The question is which of 14 crystals of space group Pm that contain phosphorus has a formation energy of -0.248 eV/atom. A tolerance of 0.020 eV/atom is allowed. Each candidate is calculated one at a time with MACE-MPA-0 in MACE.

The table gives the volume per atom for each candidate. These values come from earlier calculations.

| candidate | volume per atom (Å³) |
|---|---|
| Al5InP4N2 | 17.699 |
| Al2GaInP3N | 19.335 |
| AlGa3As2P2 | 22.293 |
| In6As4PN | 26.345 |
| Ga6As4PN | 20.966 |
| AlGaInP3 | 22.713 |
| In3SbAsP | 30.636 |
| CsRbP2H4O8 | 14.825 |
| AlIn3SbAs2P | 28.514 |
| Al2GaInP4 | 22.227 |
| SiGe5P8 | 22.569 |
| GaInSbP | 28.032 |
| Al2Ga4Sb2PN3 | 19.349 |
| Al6As4PN | 20.414 |

For crystals of space group Pm that contain phosphorus, volumes per atom and formation energies mostly rise together in earlier results. So a larger volume per atom points to a higher formation energy. The choice follows this rule. In3SbAsP is calculated first. Its formation energy is -0.167 eV/atom. The value is too high. We choose AlIn3SbAs2P, whose volume per atom is smaller, at 28.514 Å³. It returns -0.246 eV/atom. The result meets -0.248 eV/atom. So this crystal is the answer.